This search looks for the pressure that gives AlNiCu2 (F-43m) a volume per atom of 11.29 Å³, within 0.04 Å³. Each run is a calculation with PBEsol in VASP. The calculations could be run only at 0, 1.5, 3 and 6 GPa.

At 0 GPa, the first calculation yields 11.60 Å³. The result is too high. Basic physics says that pressure lowers the volume per atom. This makes 3 GPa the sensible next setting. It returns 11.41 Å³. The last two runs define a straight line. It hits the target at roughly 4.9 GPa. At 6 GPa, the nearest setting, the value is 11.22 Å³. No setting hits the target. The results for 3 GPa and 6 GPa, two neighbouring settings, bracket 11.29 Å³. Both miss by more than the tolerance. The nearest is 6 GPa, which gives 11.22 Å³. Drawing a straight line between the two results puts the target at roughly 4.9 GPa.

The table that follows sums up the runs, from first to last.

```
pressure (GPa)  volume per atom (Å³)
0                              11.60
3                              11.41
6                              11.22
```